# Search among films that contain aluminium for a target ionisation energy

This section searches 13 films that contain aluminium for an ionisation energy of 6.520 eV, within 0.100 eV. Calculations are done individually with Quantum ESPRESSO 7.5, using PBE. The calculations were performed on structures previously relaxed with PBEsol.

Values of band gap for each candidate, from earlier calculations, are listed below.

```
candidate,crystal structure,film,band gap (eV)
Al2SiO5(001),Cmcm,9.1 Å,5.2
Sc2AlN3(100),C2/m,9.2 Å,0.8
Al2TeC(11-20),R3m,3.6 Å,1.5
Al2O3(0001),R-3c,10.8 Å,4.8
Al3Sb2P(110),–,"13 Å, P at the surface",0.6
AlCoO3(0001),R-3,8.6 Å,1.4
Al4InP5(11-20),R3m,7.8 Å,1.4
Y2Al8O15(0001),–,"11 Å, Y at the surface",0.5
AlAs(11-20),wurtzite,10.0 Å,1.5
Al3P2N(110),–,"12 Å, N at the surface",0.6
AlIn2N3(110),–,"11 Å, Al at the surface",0.3
InAlN2(11-20),R3m,9.9 Å,0.9
YAlO3(11-20),–,"8 Å, O at the surface",4.0
```

Among films that contain aluminium, a larger band gap has mostly been found together with a higher ionisation energy in earlier results. This trend is used to select candidates.

1. The search starts with Al3P2N(110), which gives 4.799 eV.
2. The result falls short of the target. The next candidate has a larger band gap: Al2TeC(11-20) (1.5 eV), which gives 4.983 eV.
3. Below target. Next is YAlO3(11-20), with a larger band gap (4.0 eV). Result: 6.440 eV.

This is the required crystal. The search is complete after three runs.